# The lattice parameter a of SrAl2Si2 (P-3m1) as a function of pressure

The aim was to find the pressure at which SrAl2Si2 (P-3m1) has a lattice parameter a of 4.1392 Å, to within 0.0050 Å, using r2SCAN calculations in GPAW. Calculations are available only at 0, 1.5, 3 and 6 GPa, so the answer is limited to these settings.

At 0 GPa, the starting point, the result is 4.1922 Å. So far the result is too high. Because pressure usually shortens the lattice parameters, the search continued with 1.5 GPa and obtained 4.1640 Å. By a linear estimate from the last two results the target lies near 2.8 GPa, so the next run was at 3 GPa, the closest available, giving 4.1386 Å. This is within the tolerance, which ends the search after three runs.